# The band gap of crystals that contain bismuth: a search for a given value

To identify which of 9 crystals that contain bismuth reaches a band gap of 1.36 eV within 0.04 eV, the band gap is calculated candidate by candidate with rev-vdW-DF2 as implemented in VASP.

The formation energy of each candidate, known from earlier calculations, is listed in the following table.

| candidate | formation energy (eV/atom) |
|---|---|
| GaGe2BiTe5 (P3m1) | -0.139 |
| CoBi2Se4 (R-3m) | -0.216 |
| TaPb2BiO6 (Pmm2) | -1.852 |
| Ba2Bi2Se5 (P-3m1) | -1.090 |
| SnBi4Te7 (P-3m1) | -0.244 |
| In5BiSe9 (Cm) | -0.471 |
| AgBiSeCl2 (Cmcm) | -0.683 |
| GaGe2BiSe5 (P3m1) | -0.301 |
| CdSnBiSb (Pmm2) | 0.048 |

Earlier results indicate that, within crystals that contain bismuth, the band gap mostly falls as the formation energy rises: those with a higher formation energy have a smaller band gap. The search was directed on this basis.

1. Calculation of GaGe2BiSe5 as the first candidate yields 0.00 eV.
2. The value is too low, and TaPb2BiO6, having a lower formation energy of -1.852 eV/atom, is therefore examined. It gives 1.34 eV.

This crystal is therefore the one that was sought, and the search was concluded after two runs.